We screen 8 crystals of three elements for a density of 5.30 g/cm³, with a tolerance of 0.20 g/cm³. Each calculation uses PBEsol in VASP and treats a single candidate.

The following table gives the known mean atomic mass for all candidates.

```
candidate,mean atomic mass (u)
KNO2 (Cm),21
Au2IBr (R3m),150
KRuF6 (R-3m),32
In4As3P (R3m),89
NbInO3 (R3m),51
Al2B3N5 (R3m),16
ZnHg2Te3 (P3m1),142
HfSn5O6 (P-6),72
```

The choice of candidates follows a trend in earlier results for crystals of three elements. There, a higher mean atomic mass mostly comes with a higher density. Our first candidate, KNO2, yields 1.92 g/cm³. The value lies below the target, so we move to a higher mean atomic mass. In4As3P has 89 u and gives 5.39 g/cm³. It matches 5.30 g/cm³ within the tolerance. The search ends after two runs.